## Selecting one of the copper-doped crystals by its substitution energy

Among 12 copper-doped crystals, we look for one with a substitution energy of 3.1 eV within 0.1 eV. The substitution energy is calculated for one candidate at a time with LDA in the unnamed code.

The table below gives the distance to the site's neighbours of each candidate. All values come from earlier calculations.

| candidate | crystal structure | defect | mean distance to neighbours (Å) |
|---|---|---|---|
| Co3Ni2Si10 | C2/m | Cu-doped, cell of 30 atoms | 2.35 |
| Ni | fcc | Cu-doped, cell of 27 atoms | 2.43 |
| ZrNi5 | F-43m | Cu-doped, cell of 24 atoms | 2.75 |
| Al4RhRu3 | Im-3m | Cu-doped, cell of 32 atoms | 2.58 |
| MnZnS2 | P4/mmm | Cu-doped, cell of 32 atoms | 2.48 |
| TiCoNiSi6 | I4mm | Cu-doped, cell of 36 atoms | 2.36 |
| LiAg7 | Fm-3m | Cu-doped, cell of 32 atoms | 2.76 |
| FeNiPt2 | P4/mmm | Cu-doped, cell of 32 atoms | 2.64 |
| CoO | R-3m | Cu-doped, cell of 28 atoms | 2.11 |
| NiPdSi | P-62m | Cu-doped, cell of 27 atoms | 2.50 |
| CoPdIr2Si8 | Cmmm | Cu-doped, cell of 24 atoms | 2.42 |
| FeCoO4 | – | Cu-doped, sheet, cell of 36 atoms | 1.89 |

Earlier results are available for copper-doped crystals. They show that the substitution energy mostly falls as the distance to the site's neighbours rises, so a larger distance to the site's neighbours points to a lower substitution energy. This guides the selection.

1. The first candidate is Cu-doped TiCoNiSi6, with a substitution energy of 1.6 eV.
2. The value lies below the target. The next choice is Cu-doped CoO, with a smaller distance to the site's neighbours of 2.11 Å. It gives 0.6 eV.
3. Against expectation, the result for Cu-doped CoO is further from the target. The distance to the site's neighbours gives only a rough guide. Since the value is too low, Cu-doped FeCoO4 is taken next for its smaller distance to the site's neighbours of 1.89 Å. The result is 3.1 eV.

This crystal is the one that was sought. Its value matches the target of 3.1 eV within the tolerance.